At what biaxial strain in the (0001) plane does the density of ScAlGa2N4 (R3m) come to 5.33 g/cm³, within 0.01 g/cm³? Calculations with vdW-DF in SIESTA 5.4.2 answer this. The available settings are limited to -0.8, 0, +0.8 and +1.6 %.

The first run, at 0 %, gives 5.41 g/cm³.

Our current value is too high, and stretching a crystal usually lowers its density. The search therefore moves to +0.8 %, which gives 5.33 g/cm³.

This is close enough to the target, and no further runs are needed.